**Matching a required maximum zone-centre phonon frequency without LO shift within crystals that contain germanium**

Using LDA in CP2K 2026.2, we calculate the maximum zone-centre phonon frequency without LO shift of 11 crystals that contain germanium in sequence until one reaches 153.66 cm⁻¹ within 10.00 cm⁻¹.

Below, each candidate is given with its bulk modulus from prior calculations.

| candidate | structure | bulk modulus (GPa) |
|---|---|---|
| Ge4TeSe3 | R3m | 49.6 |
| Si3Ge | C2/m | 91.4 |
| GeSn2C | P-4m2 | 85.3 |
| Ge3Te2S | I4/mmm | 61.0 |
| HgGeTeSe | P4/mmm | 67.6 |
| Ge7C | Pmn2_1 | 86.2 |
| GePb2Se3 | P-3m1 | 62.4 |
| Ge2SeS | P4/mmm | 72.6 |
| Si3Ge5 | P-43m | 82.6 |
| Ge7TeSe6 | C2/m | 67.7 |
| Ge2Sn4Te3Se3 | P2/m | 56.1 |

The choice of the next candidate follows a trend seen in earlier results for crystals that contain germanium: a higher bulk modulus mostly accompanies a higher maximum zone-centre phonon frequency without LO shift.

1. We start with Si3Ge, which gives 510.03 cm⁻¹.
2. The result exceeds the target. We turn to GePb2Se3, whose bulk modulus is lower at 62.4 GPa, and obtain 171.73 cm⁻¹.
3. Drawing a straight line through the last two results suggests a bulk modulus near 60.9 GPa. The nearest remaining candidate is Ge3Te2S (61.0 GPa), giving 169.41 cm⁻¹.
4. Since the value lies above the target, we choose Ge2Sn4Te3Se3, a crystal with a lower bulk modulus (56.1 GPa). It returns 173.81 cm⁻¹.
5. Ge2Sn4Te3Se3 departs from the rule of thumb, as its result lies further from the target. Factors beyond bulk modulus play a role. To lower the result, the search moves to a lower bulk modulus with Ge4TeSe3 (49.6 GPa), which gives 153.37 cm⁻¹.

With the target of 153.66 cm⁻¹ met, this crystal is the one sought, found after five runs.